At which biaxial strain in the (001) plane does TiWSi4 (Amm2) reach a volume per atom of 14.18 Å³, within 0.02 Å³? This is determined by calculations with SevenNet-0 in SevenNet. The permitted settings are -0.8, 0, +0.8 and +1.6 %. No other values can be requested.

A first calculation at +1.6 % gives 14.29 Å³.

The current value is too high. Since stretching a crystal usually gives it more volume, the next setting is +0.8 %, which gives 14.21 Å³.

The previous step was too small. Going further, to 0 %, gives 14.12 Å³.

The search ends without a match. The target 14.18 Å³ lies between the results for the adjacent settings 0 % and +0.8 %, and both are outside the tolerance. +0.8 % comes closest (14.21 Å³). A straight line between the two results gives about +0.53 %.

All runs, in chronological order:

```
strain (%)  volume per atom (Å³)
1.6                        14.29
0.8                        14.21
0                          14.12
```